Calculations with PBE in GPAW were used to find the pressure that brings the lattice parameter a of VCo2NiSi2 (Pmn2_1) to 3.620 Å within 0.001 Å. Within this data set, the setting takes the values 0, 2, 4 and 6 GPa only.

At 0 GPa, the first calculation yields 3.638 Å. The value obtained so far is too high, and pressure usually shortens the lattice parameters. The search therefore moved to 4 GPa, where the result is 3.620 Å. This value lies within the tolerance of the target, and the search stops here.